Adjusting the strain along [0001] under uniaxial stress to reach a wanted band gap in Si3Ge3N8 (R3)

Our target is a band gap of 2.67 eV for Si3Ge3N8 (R3), with a tolerance of 0.04 eV. The quantity to vary is the strain along [0001] under uniaxial stress. Calculations are done with PBEsol in GPAW 26.7.0. Only the settings 0, +1.5, +3 and +4.5 % are available for the calculations.

The first run is at 0 %. It gives 2.94 eV. The first setting lies at the end of the range. Its value is too high. So the search continues on the one side that is left, with +1.5 %. This gives 2.79 eV. We draw a straight line through the last two results. It meets the target near +2.7 %. We run at +3 %, the closest setting, and get 2.60 eV. No available setting meets the tolerance. The target 2.67 eV falls between the results for +1.5 % and +3 %, which are neighbours. We report +3 % as the closest, giving 2.60 eV. Linear interpolation puts the target near +2.4 %.